Using VASP 6.6.1 with PBEsol, we screen 16 crystals of space group P4/nmm one by one for a Young's modulus of 287.0 GPa within 10.0 GPa. Earlier calculations give the volume per atom of each candidate:

| candidate | volume per atom (Å³) |
|---|---|
| LaAgPb2 | 26.7 |
| NbWC | 12.9 |
| VSiGe | 13.4 |
| RbAgS | 24.5 |
| RbLiSe | 25.8 |
| YTiGa | 20.9 |
| ZrSiTe | 20.8 |
| YClO | 16.4 |
| HfCd | 20.6 |
| SrPdPtAs2 | 19.5 |
| HfAu | 18.7 |
| LaAuSb2 | 25.3 |
| TaMo | 16.4 |
| ZrTiAg | 18.5 |
| CsCdP | 28.7 |
| TiCu | 13.8 |

Earlier results for crystals of space group P4/nmm show that a larger volume per atom mostly goes with a lower Young's modulus, which guides the choice.

1. The calculation begins with HfCd and yields 97.3 GPa.
2. This is too low, so a crystal with a smaller volume per atom follows: NbWC (12.9 Å³), giving 403.6 GPa.
3. The result exceeds the target. Next is ZrTiAg, with a larger volume per atom of 18.5 Å³, which yields 115.9 GPa.
4. Too low. A smaller volume per atom is needed, so TiCu (volume per atom 13.8 Å³) is calculated, giving 177.2 GPa.
5. To raise the result, the next candidate has a smaller volume per atom: VSiGe at 13.4 Å³, yielding 292.5 GPa.

With this result, the crystal matching 287.0 GPa is found.